For PbI2 (Cmce), the task is to find the number of layers at which the band gap comes to 2.167 eV, give or take 0.010 eV. The runs were done with LDA in Quantum ESPRESSO. For the crystal structures, a relaxation with another method, rev-vdW-DF2, was done first. Since the calculations can only be done at 1, 2, 3 and 4 layers, the question really comes down to which of these settings gets closest.

At 2 layers, the starting point, the result is 2.231 eV. Too high so far. To see which way the value moves, a second run was made at 3 layers, with the result 2.165 eV. This result is within the tolerance, which ends the search.